### Matching a target minimum direct gap within crystals of four elements

Which of these 10 crystals of four elements has a minimum direct gap of 2.5 eV, within 0.1 eV? I answered this with SCAN calculations in VASP 6.6.1, one candidate after another.

I list the mean nearest-neighbour distance of each candidate here, as known from earlier calculations.

| candidate | structure | mean nearest-neighbour distance (Å) |
|---|---|---|
| SrCaZr2O6 | Fm-3m | 2.234 |
| Ba2MgWO6 | Fm-3m | 2.138 |
| KZr2AlO6 | Amm2 | 1.958 |
| ZrHfNi2Sn2 | R3m | 2.610 |
| SrCaHf2O6 | Fm-3m | 2.206 |
| Ba2HfTiO6 | Fm-3m | 2.178 |
| Ag2PtI3Br | Amm2 | 2.675 |
| GeSnSeS | R3m | 2.680 |
| Na2Be2SbAs | P-6m2 | 2.596 |
| CaNbAsO6 | P312 | 1.923 |

I rely on a trend seen in earlier results for crystals of four elements: those with a larger mean nearest-neighbour distance mostly have a smaller minimum direct gap. My first calculation is for Ag2PtI3Br. The result is 0.8 eV. Too low, so I move to a smaller mean nearest-neighbour distance and pick SrCaZr2O6 (2.234 Å). The result is 3.9 eV. To bring the value down I go to a larger mean nearest-neighbour distance: Na2Be2SbAs at 2.596 Å gives 1.4 eV. I made three runs in total and stop here. The mean nearest-neighbour distance of the wanted crystal should lie between 2.234 Å and 2.596 Å, according to the results and the guiding rule, yet no candidate left to try falls between those values. The closest I came was 1.4 eV, for Na2Be2SbAs.